Tuning the mean nearest-neighbour distance of Ga (Cmce) by thickness of a film with (010) faces

For Ga (Cmce), the thickness of a film with (010) faces that gives a mean nearest-neighbour distance of 2.6156 Å, within 0.0030 Å, is sought with LDA calculations in SIESTA 5.4.2. Available settings for runs: 3.8, 7.6, 11.5 and 15.3 Å, and none in between.

The search starts at 15.3 Å and gets 2.5457 Å. The first run sat at the edge of the settings and fell short. Only one side is left to try. 11.5 Å comes next and yields 2.5640 Å.

Right direction, too short a step. The next run, at 7.6 Å, gives 2.5871 Å. The step helped but fell short. A run further on, at 3.8 Å, yields 2.6157 Å. The result lies within tolerance, and the search is complete after four runs.